Calculations with PBE in VASP are used to find out which pressure brings the mean nearest-neighbour distance of SrSnS3 (Amm2) to 2.6405 Å, to within 0.0030 Å. Calculations can only be carried out at the following settings: 0, 1.5, 3 and 4.5 GPa.

A first run is made at 0 GPa, and it gives 2.6847 Å. At this stage the value is too high. Since pressure usually brings the atoms closer together, the search moved to 1.5 GPa, and the calculation there gave 2.6604 Å. Following a straight line through the last two points, the target should be reached at about 2.7 GPa. At 3 GPa, the closest setting available, the result is 2.6401 Å. This is within the tolerance of the target, so the search ends here.

The following table gathers every run from this section, listed in the order they were made.

```
pressure (GPa)  mean nearest-neighbour distance (Å)
0                                            2.6847
1.5                                          2.6604
3                                            2.6401
```